We look for the biaxial strain in the (0001) plane that brings the minimum direct gap of ZrSiC2 (P6_3mc) to 1.087 eV, with a tolerance of 0.005 eV. The calculations use G0W0@PBE as implemented in VASP. Before these calculations, all structures were relaxed with PBEsol. Runs can be carried out at -3, -2, -1 and 0 % but not in between or beyond these settings.

A first calculation at 0 % yields 1.170 eV. Next came -2 %, which gave 1.099 eV. It was chosen because the first run, made at the outermost setting, had produced a value that was too high, leaving only the settings on one side. The last step went the right way but not far enough, so we continue to -3 %. It gives 1.076 eV. The search ends without a setting that meets the tolerance. The target of 1.087 eV lies between the results for -3 % and -2 %, two neighbouring settings, but neither is close enough. The nearer of the two is -3 %, with 1.076 eV, and a straight line between the two results reaches the target at about -2.5 %.